The aim is to find, among 10 selenium-doped crystals, a crystal with a gap between filled and empty levels of 0.805 eV, to within 0.030 eV. Each candidate is calculated in turn with PBE+D3(BJ) in VASP 6.6.1. Known changes in volume per atom from earlier calculations, one per candidate:

```
candidate	crystal structure	defect	change in volume (%)
Al2B2AsPN2	P-6m2	Se-doped, cell of 32 atoms	-0.6
Te	P3_121	Se-doped, cell of 27 atoms	-1.3
WMoP2Cl2	P3m1	Se-doped, cell of 24 atoms	-0.3
ZrPCl	P3m1	Se-doped, +0.8% biaxial strain in the (0001) plane, cell of 27 atoms	-1.3
MgCdI2Br2	Pmm2	Se-doped, cell of 24 atoms	-1.7
ZrS2	CdI2 type	Se-doped, cell of 27 atoms	0.8
SbOF	Pnma	Se-doped, cell of 24 atoms	6.1
WMoS4	P-6m2	Se-doped, cell of 24 atoms	0.9
Ti2BrN2Cl	R3m	Se-doped, cell of 24 atoms	0.0
SbSBr	Pnma	Se-doped, cell of 24 atoms	1.1
```

Among selenium-doped crystals, a larger change in volume per atom has mostly gone with a larger gap between filled and empty levels in earlier results. This guides which candidate I try next.

The first candidate is Se-doped ZrPCl, and its gap between filled and empty levels comes out as 0.000 eV. The result is below the target. Next is Se-doped SbSBr, whose change in volume per atom is larger at 1.1 %. It gives 1.560 eV. The linear estimate from the last two runs is a change in volume per atom near −0.1 %. The closest remaining candidate is Se-doped Ti2BrN2Cl, at 0.0 %. It gives 0.000 eV. From a straight line through the two latest results, the target lies near a change in volume per atom of 0.6 %. Se-doped ZrS2, with 0.8 %, is closest and gives 0.602 eV. A straight line through the last two results puts the target at a change in volume per atom of about 1.1 %. Of those left, Se-doped WMoS4 comes nearest (0.9 %), and it gives 0.794 eV. This is the crystal I was looking for, so the search ends here.